**Zn3SeS2 (P3m1): mean nearest-neighbour distance controlled by biaxial strain in the (0001) plane**

Question: at which biaxial strain in the (0001) plane does the mean nearest-neighbour distance of Zn3SeS2 (P3m1) reach 2.3507 Å, within 0.0010 Å? Calculations with PET-OMAD-S in UPET 0.3.1 answer it. Runs are possible only at the following settings: 0, +1.5, +3 and +4.5 %.

A first run at +3 % yields 2.3585 Å. So far the value is too high, and stretching a crystal usually moves its atoms apart. Hence the next run uses 0 %. Result: 2.3424 Å.

A linear estimate from the last two runs gives about +1.5 %. The next run uses the nearest setting, +1.5 %, and gives 2.3509 Å. The run at +1.5 % gives 2.3509 Å and meets the target. In all, three runs were needed.

All runs described above, in the order they were made:

| strain (%) | mean nearest-neighbour distance (Å) |
|---|---|
| 3 | 2.3585 |
| 0 | 2.3424 |
| 1.5 | 2.3509 |